Identification of a crystal with a prescribed change in volume per atom among point defects in crystals that contain molybdenum

Which of 13 point defects in crystals that contain molybdenum has a change in volume per atom of 1.206 %, within 0.090 %, is examined here with PBE+D3(BJ) in VASP, the change in volume per atom being calculated for one candidate at a time. The distance to the site's neighbours of each candidate, known from earlier calculations, is listed in the following table.

```
candidate	crystal structure	defect	mean distance to neighbours (Å)
WMo3Se5S3	P3m1	Sb-doped, cell of 36 atoms	2.7263
WMo3S8	P-6m2	11.1% Re	2.3873
WMoSeS3	P3m1	25% Bi	2.9609
WMoTe2S2	P3m1	8.33% Br	2.6512
W3MoS8	Pmm2	Sb-doped, cell of 24 atoms	2.7738
NbMoTe2Se2	P-6m2	25% V	2.5353
ReMoSn2S8	Pmm2	Zr-doped, cell of 24 atoms	2.5789
W2Mo2Se7S	P3m1	V-doped, cell of 36 atoms	2.4790
Mo2TeSe3	P3m1	Br-doped, cell of 24 atoms	2.6279
ZrMoS4	P-6m2	Se-doped, cell of 24 atoms	2.5659
MoTeSe	P-3m1	Bi-doped, cell of 24 atoms	2.8358
MoSnS4	P-6m2	Sb-doped, cell of 24 atoms	2.5873
TaMoTe2S2	P3m1	25% Bi	2.9773
```

For point defects in crystals that contain molybdenum, it is known from earlier results that the change in volume per atom is mostly larger where the distance to the site's neighbours is larger. This relation served as a guide in the search. The search is begun with V-doped W2Mo2Se7S, giving -0.576 %. This result is too low, so a crystal with a larger distance to the site's neighbours is taken next: Sb-doped W3MoS8, with a distance to the site's neighbours of 2.7738 Å. It gives 2.477 %. From a straight line through the last two points, the target is expected near a distance to the site's neighbours of 2.6511 Å. Among those remaining, WMoTe2S2 with 8.33% Br (2.6512 Å) is nearest, and its calculation gives 1.218 %. This crystal meets the target within the tolerance and is thus the one being looked for.